To find out which biaxial strain in its plane brought the mean nearest-neighbour distance of GeBi2Te4 (single layer) to 3.0053 Å (within 0.0030 Å), I did a series of calculations in CP2K with LDA. The calculations could only be run at 0, +1.5, +3 and +6 %.

At 0 %, the first result was 2.9893 Å.

Since stretching a crystal usually moves its atoms apart and the current value was too low, the next run went to +3 %. That run gave 3.0189 Å.

From a linear estimate based on the last two runs, the target lay at about +1.6 %. I used +1.5 %, the nearest setting available, and got 3.0038 Å.

So the answer was +1.5 %, where the value came out at 3.0038 Å. In total the search needed three runs.